At which share of Te replaced by As does the lattice parameter a of Sb2Te2S (R3m) come to 4.151 Å, within 0.003 Å? I used MACE-MPA-0+D3(BJ) calculations in MACE 0.3.16 to find out. My runs can be set up at 0, 7.14, 12.5 and 25 % and nowhere else.

I started at 25 %, which gives 4.100 Å. My first run used a setting at one end of the range, and its value came out too low. That leaves only the settings on one side, so I ran 7.14 % next. It gives 4.152 Å. With this result the search is finished, after two runs in total. From an interpolation between the runs, I estimate that exactly 4.151 Å is reached near 7.48 %.